## A step-by-step search among crystals of space group R-3m for a target maximum zone-centre phonon frequency without LO shift

Our task is to find a crystal. It should have a maximum zone-centre phonon frequency without LO shift of 566.3 cm⁻¹, within 20.0 cm⁻¹. The candidates are 13 crystals of space group R-3m, and we calculate them one by one with PBE in Quantum ESPRESSO.

Earlier calculations give the mean nearest-neighbour distance of each candidate. The table below lists these values.

| candidate | mean nearest-neighbour distance (Å) |
|---|---|
| NaSbF4 | 2.315 |
| LaAgO2 | 2.157 |
| MgGeN2 | 2.099 |
| MgSiN2 | 1.999 |
| Pb2TeS | 3.089 |
| MgCN2 | 1.480 |
| Sr2NCl | 2.757 |
| ScGaN2 | 2.186 |
| Nb2CO | 2.209 |
| TiAlC2 | 2.154 |
| Al4C3 | 1.975 |
| ZrCdN2 | 2.304 |
| InCuO2 | 1.938 |

For crystals of space group R-3m, a larger mean nearest-neighbour distance mostly goes with a lower maximum zone-centre phonon frequency without LO shift. Earlier results show this. It helps us pick the next candidate.

Our first choice is MgGeN2. For it we obtain 652.8 cm⁻¹. The result is above what we want. We turn to LaAgO2, which has a larger mean nearest-neighbour distance of 2.157 Å. Its calculation gives 556.6 cm⁻¹. This crystal is the one we wanted. The search ends after two runs.